At which biaxial strain in the (001) plane does the mean nearest-neighbour distance of Sn2SeS (Pmm2) come to 2.903 Å, within 0.002 Å? This is determined here with PBE calculations carried out in SIESTA 5.4.2. It should be kept in mind that the runs are restricted to the settings -2, -1, 0, +1 and +2 %.

Starting at −2 %, the calculation returns 2.887 Å.

So far the value is too low. Since stretching a crystal usually moves its atoms apart, the next setting should lie on the side that corrects this, and −1 % was chosen. It gave 2.902 Å. With this result the target of 2.903 Å is met within the tolerance, and the search ends.